The aim is to find, among 9 crystals of space group Pm, a crystal with a minimum direct gap of 1.2 eV, to within 0.1 eV. Each candidate is calculated in turn with PBEsol in VASP.

The table below lists the formation energy of every candidate, taken from earlier calculations.

```
candidate,formation energy (eV/atom)
RbAuH2S2,-0.3610
AlIn3As3P,-0.2570
Al2GaInSb4,-0.0843
ZrHfPb2O6,-2.6125
Mg3Zn4CdO8,-1.8594
KAuH2S2,-0.3619
Ba2TeSeO6,-2.0141
Al4SeS3,-0.7514
SiGe2SnO8,-1.9735
```

For crystals of space group Pm, earlier results show formation energy and minimum direct gap mostly moving in opposite directions: a higher formation energy usually means a smaller minimum direct gap. I pick candidates accordingly.

1. The first candidate is Ba2TeSeO6, and its minimum direct gap comes out as 3.1 eV.
2. That is too high, so I turn to a crystal with a higher formation energy: AlIn3As3P, at −0.2570 eV/atom. It gives 0.3 eV.
3. The linear estimate from the last two runs is a formation energy near −0.8218 eV/atom. The closest remaining candidate is Al4SeS3, at −0.7514 eV/atom. It gives 1.8 eV.
4. A linear estimate places the target at about −0.5536 eV/atom in formation energy. Among the remaining crystals, KAuH2S2 (−0.3619 eV/atom) is nearest. Its result is 1.2 eV.

The result is close enough to 1.2 eV. I take this crystal as the answer.